### TiPtGe (half-Heusler) and its longitudinal speed of sound: a scan of share of Pt replaced by Ni

To find the share of Pt replaced by Ni giving TiPtGe (half-Heusler) a longitudinal speed of sound of 6.191 km/s (tolerance 0.070 km/s), a series of HISS calculations was carried out in the unnamed code. Results can only be obtained for 0, 25, 50, 75 and 100 %.

The first run, at 100 %, gives 6.712 km/s. With the first result too high at an end of the range, only one side of the settings was left to try. Setting 50 % came next and yielded 5.825 km/s. On a linear estimate from the two latest runs, the target lies near 71 %. The nearest setting is 75 %, giving 6.194 km/s. This meets the target within the tolerance, so the search is complete after three runs.